Biaxial strain in the (001) plane as a means of setting the density of ZnNi3C (Pm-3m)

We seek the biaxial strain in the (001) plane at which the density of ZnNi3C (Pm-3m) equals 7.74 g/cm³ to within 0.02 g/cm³. The calculations use PBE as implemented in GPAW. Runs are limited to 0, +1, +2 and +3 %, and no intermediate settings are available.

We begin at 0 %, which gives 7.84 g/cm³. Physically, stretching a crystal usually lowers its density. As the value so far is too high, the next run was made with +2 %, which yields 7.64 g/cm³. From the last two runs, a linear estimate puts the target at roughly +1.0 %. The run at +1 %, the nearest available setting, gives 7.74 g/cm³. The target value is thus reached within the tolerance, and the search ends at this point.